**Sn2SO (single layer): adjusting the biaxial strain in its plane to set the minimum direct gap**

To find the biaxial strain in its plane at which Sn2SO (single layer) has a minimum direct gap of 1.488 eV (within 0.010 eV), I ran PBEsol calculations in VASP 6.6.1. Calculations can only be done at -2, -1, 0, +1 and +2 %.

I started at 0 %, which gives 1.548 eV. The value is above the target. With a single point the direction is unknown, so I tried +1 % next, which gives 1.625 eV. The straight line through the two most recent points crosses the target at about -0.8 %. Running at -1 %, the nearest option, gives 1.482 eV. With this result inside the tolerance, the search is complete after three runs.